## Which of the crystals of space group Imm2 reaches the wanted effective electron mass?

Among 11 crystals of space group Imm2, we look for an effective electron mass of 0.327 mₑ, within 0.020 mₑ. One candidate at a time, PBEsol calculations in the unnamed plane-wave code give the effective electron mass. For each candidate, we already know the band gap from previous calculations. The table collects these values.

```
candidate,band gap (eV)
Zn3Cd2TeS4,0.377
LuYIn2O6,1.955
Al2In3As5,0.413
Al5SbAs2P2,0.863
SrHf2PbO6,3.386
SrHfGa2O6,3.093
YSc2In3N6,0.498
SrSc2HfO6,3.855
Ge3Sn3N8,0.493
AlGa2Sb2As,0.530
BeHg2S3,0.532
```

The choice of candidates follows earlier results for crystals of space group Imm2, in which those with a larger band gap mostly show a larger effective electron mass.

First comes SrHf2PbO6, with a result of 0.481 mₑ. Since the value is too high, we try SrHfGa2O6, which has a smaller band gap (3.093 eV). It gives 0.467 mₑ. Too high, so we pick LuYIn2O6, with a smaller band gap of 1.955 eV, and get 0.357 mₑ. This is too high, so we move to a crystal with a smaller band gap: BeHg2S3, with 0.532 eV. It gives 0.098 mₑ. Too low, so we pick Al5SbAs2P2, with a larger band gap of 0.863 eV, and get 0.351 mₑ. We close the search with five runs done and no hit. The wanted crystal should have a band gap between 0.532 eV and 0.863 eV, according to the results and the search rule, but the list of untried candidates holds none in that range. The closest value belongs to Al5SbAs2P2, at 0.351 mₑ.